We search 11 crystals of space group P-3m1 for a shear modulus of 64.15 GPa, within 2.00 GPa, calculating one candidate at a time with SevenNet-l3i5+D3(BJ) in SevenNet 0.13.0.

Previous calculations supply the following values of formation energy:

| candidate | formation energy (eV/atom) |
|---|---|
| Na3LiS4 | −0.963 |
| HfSn4Se10 | −0.565 |
| YScAl2O6 | −3.307 |
| Mg3Sb2 | −0.339 |
| Hf2Se3S | −1.428 |
| ScGa2InO6 | −2.284 |
| CeCuGeH | −0.594 |
| Zn2Al2Se5 | −0.657 |
| Zr2GeO6 | −2.588 |
| YScF6 | −4.021 |
| Sr5Ta2Nb2O15 | −3.016 |

Among crystals of space group P-3m1, a higher formation energy has mostly gone with a lower shear modulus in earlier results, and the search uses this. First comes Hf2Se3S, whose shear modulus is 22.30 GPa. The last value is too low. A lower formation energy points to YScAl2O6, at −3.307 eV/atom, which gives 86.29 GPa. Based on a straight line through the last two values, the target lies at a formation energy of approximately −2.657 eV/atom. The closest candidate not yet calculated is Zr2GeO6, at −2.588 eV/atom, and its result is 65.52 GPa. This result lies within the tolerance, which identifies the crystal being searched for.